### A target minimum direct gap among crystals that contain silver

We seek a crystal among 13 crystals that contain silver with a minimum direct gap of 2.1 eV, within 0.1 eV. The minimum direct gap is computed for one candidate at a time. The calculations use evGW0@r2SCAN in VASP. All structures had been relaxed with r2SCAN before this step. The mean atomic mass is known for all candidates. The table gives it.

```
candidate    structure  mean atomic mass (u)
Ag2S              Cmcm                  82.6
AgP2            P2_1/c                  56.6
Al2CuAgO4        P-6m2                  36.2
ScGaAg2S4        I-42m                  57.3
Sc2CuAgO4        P-6m2                  40.7
Ag2Te             Cmcm                 114.4
Ag3PS4           I-42m                  60.4
ZnAg2SnSe3S         Cm                  83.6
CuAgBi2O4        P-6m2                  81.7
Ag4SiGeS6           P1                  60.4
ZnAg2SnS4         Ama2                  66.0
Ga2CuAgO4        P-6m2                  46.9
AgHgSI            Pmma                 116.9
```

For crystals that contain silver, mean atomic masses and minimum direct gaps mostly move in opposite directions in earlier results. So a higher mean atomic mass points to a smaller minimum direct gap. The choice follows this rule.

ZnAg2SnSe3S is calculated first. Its minimum direct gap is 0.7 eV.

This is too low. So a crystal with a lower mean atomic mass comes next. That is Sc2CuAgO4, with a mean atomic mass of 40.7 u. It gives 3.5 eV.

The result lies above the target. So we move to a higher mean atomic mass. CuAgBi2O4, with 81.7 u, gives 2.2 eV.

This crystal is the one we were looking for. The search ends.